We want to find the strain along [11-20] under uniaxial stress at which the band gap of AlN (wurtzite) reaches 4.096 eV, within 0.008 eV. We answer this with calculations using TPSS in VASP 6.6.1. Only the following settings are possible for the runs: -0.75, 0, +0.75 and +1.5 %.

The first result, at 0 %, is 4.146 eV. This is above the target. We cannot yet tell which way to move. A second run at +0.75 % gives 4.092 eV. The run at +0.75 % gives 4.092 eV. This meets the target of 4.096 eV. It took two runs in total.